### Screening of crystals that contain tin for a set formation energy

Which of 9 crystals that contain tin has a formation energy of -0.3261 eV/atom, within 0.0200 eV/atom? The formation energy is calculated with PBE in VASP 6.6.1, one candidate at a time. For every candidate, the mean atomic mass is known in advance:

| candidate | structure | mean atomic mass (u) |
|---|---|---|
| Ni4CuAg7Sn4 | Pm | 96 |
| MgSnSb2 | Ima2 | 97 |
| Ti5NiGeSn | Amm2 | 61 |
| Sr2NbSnO6 | Fm-3m | 48 |
| Ge5Sn3Sb4 | P2 | 101 |
| In2CuAg3Sn2 | Pm | 107 |
| TaGeSnC | Pmm2 | 96 |
| BaHfInSn2 | Cmmm | 134 |
| MgSnP2 | I-42d | 51 |

Guiding the choice here is a trend from earlier results for crystals that contain tin, in which a higher mean atomic mass mostly comes with a higher formation energy. For the first candidate, MgSnSb2, the result is -0.0511 eV/atom. Ni4CuAg7Sn4 follows, as its mean atomic mass of 96 u is lower and the last result was too high. The result is 0.0229 eV/atom. Ni4CuAg7Sn4 moved the result away from the target. Mean atomic mass is evidently not the only factor, and the search continues. Since the result is too high, Ti5NiGeSn is chosen for its lower mean atomic mass (61 u). It gives -0.3222 eV/atom. This is within the tolerance of the target, so this crystal is the one sought.